We determine the pressure at which the density of CuAg3Br2Cl2 (R-3m) reaches 6.18 g/cm³, within 0.02 g/cm³, using PBE calculations in Quantum ESPRESSO 7.5. Calculations are available only at 0, 1, 2, 3 and 4 GPa.

A first run at 1 GPa returns 5.95 g/cm³. The value so far is too low. Since pressure raises the density, the next run used 2 GPa, which gave 6.07 g/cm³. A straight line through the last two runs reaches the target at about 2.9 GPa. The nearest available setting, 3 GPa, gives 6.17 g/cm³. The target of 6.18 g/cm³ is thus met within the tolerance, and the search stops here.